At which pressure does the volume per atom of GeSn2Pb3 (P3m1) reach 33.27 Å³, within 0.20 Å³? We answer this with PBE calculations in GPAW 26.7.0. The choice is limited to 0, 2, 4 and 6 GPa. A run at a setting in between is not possible.

We start at 0 GPa. The result is 37.61 Å³.

The last run gives a value that is too high. The next setting follows from the fact that pressure lowers the volume per atom. It is 2 GPa, and it gives 35.60 Å³.

A linear estimate puts the target at about 4.3 GPa. We choose the nearest setting, 4 GPa. The run gives 34.07 Å³.

This is closer, but still short of the target. The next run is at 6 GPa, further on. The result is 32.83 Å³.

No setting meets the target. The target of 33.27 Å³ lies between the results for 4 GPa and 6 GPa, which are neighbours. Neither result is within the tolerance. The closest is 6 GPa, with 32.83 Å³. A straight line between the two results reaches 33.27 Å³ at about 5.3 GPa.